# Finding one of the crystals that contain chromium with the wanted maximum atomic spin moment

We set out to find which of 10 crystals that contain chromium has a maximum atomic spin moment of 2.3 μB, within 0.1 μB, calculating the maximum atomic spin moment with PBEsol in Quantum ESPRESSO for one candidate at a time.

Earlier calculations have already given the volume per atom for every candidate, and these values are collected in the following table.

```
candidate        volume per atom (Å³)
TaCrO4 (Cmmm)                  10.703
TiCrO3 (R3c)                    9.697
Ta2CrC2 (R-3m)                 11.565
NbCrO4 (I4_1md)                10.683
Cr2AlCuSe6 (R3)                18.956
NbCr4C5 (R-3m)                  8.878
CrAlF5 (Immm)                  11.883
CrAgS2 (R3m)                   17.442
CrAgTe2 (P-3m1)                22.891
MnCrB7C (Pm)                    7.064
```

Since earlier work on crystals that contain chromium found that a larger volume per atom usually accompanies a larger maximum atomic spin moment, the candidates were chosen with this in mind.

A first calculation, for NbCr4C5, yielded a maximum atomic spin moment of 1.3 μB. As that fell short of the target, CrAlF5 followed, a crystal with a larger volume per atom (11.883 Å³), and it gave 3.0 μB. A linear estimate from the latest two points places the target at a volume per atom of about 10.646 Å³, and NbCrO4, whose volume per atom of 10.683 Å³ is closest among those left, gave 2.3 μB. The search therefore stopped with this crystal as the one being looked for.